### Locating the biaxial strain in the (0001) plane at which Lu2Ni12P7 (P-6) attains a given volume per atom

Using PET-OMAD-S in UPET, we determined the biaxial strain in the (0001) plane required for the volume per atom of Lu2Ni12P7 (P-6) to equal 12.165 Å³ within 0.020 Å³. Runs are available at 0, +1.5, +3 and +4.5 % and at no other settings.

At 0 %, the initial run gave a value of 11.866 Å³.

The next setting, +3 %, was selected on physical grounds: the value so far was too low, and stretching a crystal usually gives it more volume. This run gave 12.159 Å³. With this value inside the tolerance, the search was concluded.